# Adjusting the pressure to set the change in volume per atom of TaVS5 (I4mm)

To determine at which pressure the change in volume per atom of TaVS5 (I4mm) comes to -5.2 % (within 0.3 %), we performed a series of PBEsol calculations with GPAW. Runs can be carried out only at 1, 2, 3 and 4 GPa, with no intermediate settings.

A first calculation at 1 GPa gives a value of -1.8 %.

With the first run placed at one end of the range of settings and its result too high, all remaining candidates lie on a single side. Among them, 3 GPa comes next, and it gives -5.4 %. This value is within the tolerance, so the search ends after two runs.